## Finding the biaxial strain in the (111) plane that gives AlN (rock salt) a target maximum zone-centre phonon frequency without LO shift

At what biaxial strain in the (111) plane does the maximum zone-centre phonon frequency without LO shift of AlN (rock salt) reach 474 cm⁻¹, within 4 cm⁻¹? We answer this with MEAM calculations in LAMMPS. Calculations can only be run at the following settings: -1.6, -0.8, 0, +0.8 and +1.6 %.

The first run, at 0 %, gives 448 cm⁻¹. Too low, but a single run gives no direction, so we added a run at +0.8 %. It gives 431 cm⁻¹. That step went the wrong way, so we tried −1.6 %, on the other side, which gives 499 cm⁻¹. Drawing a straight line through the last two results suggests about −0.72 %. The nearest setting we can use is −0.8 %, giving 474 cm⁻¹. That meets the tolerance, and the search finishes after four runs.